### Selecting one of the crystals of the NiAs type by its Fermi velocity

Calculations with WC in SIESTA search 13 crystals of the NiAs type for a Fermi velocity of 2.73 ×10⁵ m/s, within 0.30 ×10⁵ m/s. One candidate is calculated at a time. The table lists the candidates with their volume per atom. The values come from earlier calculations.

| candidate | volume per atom (Å³) |
|---|---|
| NiTe | 18.231 |
| SnPb | 31.660 |
| TiAs | 17.433 |
| GaSn | 24.085 |
| CoSe | 14.526 |
| AlSn | 23.616 |
| InSn | 28.706 |
| PtTe | 21.960 |
| RhBi | 21.301 |
| CuBi | 21.324 |
| RhSn | 19.249 |
| HgTe | 26.921 |
| TiS | 14.504 |

In crystals of the NiAs type, the volume per atom and the Fermi velocity mostly rise together, as earlier results show. Those with a larger volume per atom thus tend to have a higher Fermi velocity. This guided the search.

InSn is calculated first. Its Fermi velocity comes out as 10.41 ×10⁵ m/s. The result is too high. The next crystal, CoSe, has a smaller volume per atom of 14.526 Å³. It yields 3.05 ×10⁵ m/s. This lies above the target. A smaller volume per atom is needed. TiS has 14.504 Å³ and gives 2.76 ×10⁵ m/s. This crystal is the one sought. The search needed three runs in total.